Problem: at which biaxial strain in the (001) plane does the strain normal to the plane of Ti4Al4NiCu3 (Pm) reach 0.39 %, within 0.09 %? Calculations with PET-OMat-S in UPET answer this. The calculations are restricted to the settings -1.5, -0.75, +0.75 and +1.5 %.

At −1.5 %, the first run yields 0.88 %.

The last result is too high, and a crystal that is stretched in a plane usually gets thinner across it. Accordingly, −0.75 % is tried next. It yields 0.43 %.

The result lies within the tolerance, and the search stops here, after two runs.